The question here is which pressure gives In2B3As2N3 (R3m) a mean nearest-neighbour distance of 1.8057 Å, to within 0.0006 Å. Calculations with r2SCAN+rVV10, run in the unnamed code, are used to answer it. Calculations are available only at the following settings: 0, 1.5, 3, 4.5 and 6 GPa.

We begin at 0 GPa, which yields 1.8172 Å. Because pressure usually brings the atoms closer together, a result that is too high tells us which side to search next. The protocol takes 1.5 GPa and obtains 1.8138 Å.

A linear estimate from the last two points puts the target near 5.1 GPa, so the run is made at 4.5 GPa, the closest setting available, and gives 1.8071 Å. The value moved toward the target but did not reach it. Going further, to 6 GPa, gives 1.8039 Å. The target of 1.8057 Å lies between the results for 4.5 GPa and 6 GPa, which are neighbouring settings, but neither result is within the tolerance. The closest is 4.5 GPa, with 1.8071 Å. A straight line between the two results reaches the target at about 5.2 GPa.